The task is to find, among 9 sheets that contain chromium, a crystal with a maximum atomic spin moment of 2.92 μB within 0.01 μB. We use r2SCAN in GPAW and treat the candidates one by one. The starting point is the mean nearest-neighbour distance of each candidate, which earlier calculations supply as follows.

| candidate | mean nearest-neighbour distance (Å) |
|---|---|
| Cr2I2Br3Cl | 2.5163 |
| CrSBr | 2.4344 |
| CrPS4 | 2.1075 |
| Cr2Br3Cl3 | 2.4171 |
| VCrCl6 | 2.3589 |
| Cr2AsPS8 | 2.1609 |
| CrCl3 | 2.3516 |
| Cr2I3Br3 | 2.6094 |
| Cr2IBr3Cl2 | 2.4639 |

Within sheets that contain chromium, a crystal with a larger mean nearest-neighbour distance mostly also has a larger maximum atomic spin moment, according to earlier results. The choice of the next candidate rests on this.

For VCrCl6, our first candidate, the calculation yields 2.79 μB. Too low a value calls for a larger mean nearest-neighbour distance. With 2.6094 Å, Cr2I3Br3 fits, and its calculation yields 2.92 μB. The result meets the target of 2.92 μB, so this crystal is the one sought.